This section describes a search for the biaxial strain in the (001) plane that brings the volume per atom of Ca3Ga8 (Immm) to 21.0 Å³, within a tolerance of 0.1 Å³. All runs used PBEsol in the unnamed plane-wave code. Runs could be performed only at -1, 0, +1 and +2 %.

The search begins at 0 %, with a result of 20.8 Å³. Our value is too low. We know that stretching a crystal usually gives it more volume, so the next setting to try is +2 %, and it yields 21.4 Å³. A straight line through the last two runs reaches the target at about +0.7 %. The nearest available setting is +1 %, which gives 21.1 Å³. The result falls within the tolerance, which completes the search after three runs.